Calculations with PET-OMat-S in UPET 0.3.1 search 11 crystals with the cubic perovskite structure for a volume per atom of 26.80 Å³, within 0.70 Å³, one candidate at a time. We already know the mean atomic mass of every candidate and list it below.

| candidate | mean atomic mass (u) |
|---|---|
| SrMoO3 | 46.3 |
| NaTaO3 | 50.4 |
| SrRuO3 | 47.3 |
| SrAuH3 | 57.5 |
| SrNbO3 | 45.7 |
| CsBaI3 | 130.2 |
| CsMgF3 | 42.8 |
| ZnAgH3 | 35.3 |
| YCoO3 | 39.2 |
| FeBiTe3 | 129.5 |
| HfPbO3 | 86.7 |

The search draws on a trend among crystals with the cubic perovskite structure: in earlier results, those with a higher mean atomic mass mostly show a larger volume per atom.

The first candidate is CsBaI3, and its volume per atom is 62.64 Å³.

That is too high, so the next candidate has a lower mean atomic mass: SrRuO3, at 47.3 u. It gives 12.51 Å³.

That is too low, so the next candidate has a higher mean atomic mass: HfPbO3, at 86.7 u. It gives 14.32 Å³.

The value lies below the target, and FeBiTe3, with a higher mean atomic mass of 129.5 u, comes next. The calculation yields 26.82 Å³.

The search therefore ends with this crystal, after four runs.